Looking among crystals that contain titanium for one with the wanted Debye temperature

We want to find, among 10 crystals that contain titanium, one with a Debye temperature of 698.5 K, give or take 10.0 K. I calculate the Debye temperature with PET-OMat-S in UPET 0.3.1 for one candidate after the other.

We already have the mean nearest-neighbour distance of each candidate from earlier calculations. I have listed them here:

```
candidate    structure  mean nearest-neighbour distance (Å)
Ti4Fe3Co         Im-3m                                2.563
TiAl5Ir         P4/mmm                                2.600
TiAl2CoCu2        Amm2                                2.499
TiRh2W          P4/mmm                                2.734
TiNbCu2           Pmmm                                2.634
Ti3MoN4           Cmmm                                2.115
Ti2MoSiC2        P-6m2                                2.211
Hf2TiVMo8        P-4m2                                2.784
HfTi5Ge4          P4/m                                2.621
TiCo6Si2Ge4      P-6m2                                2.411
```

What helps here is that, for crystals that contain titanium, earlier results show a larger mean nearest-neighbour distance mostly going with a lower Debye temperature. I picked candidates on that basis.

I started with Ti4Fe3Co, which gave 484.6 K. The result lies below the target. The next candidate was Ti2MoSiC2, with a smaller mean nearest-neighbour distance of 2.211 Å, and it gave 679.5 K. A linear estimate from the last two results points to a mean nearest-neighbour distance of about 2.177 Å. I took Ti3MoN4, the nearest of those left with 2.115 Å, and got 703.4 K. That matches the target of 698.5 K within the tolerance, so this is the crystal I was looking for. It took three runs to find it.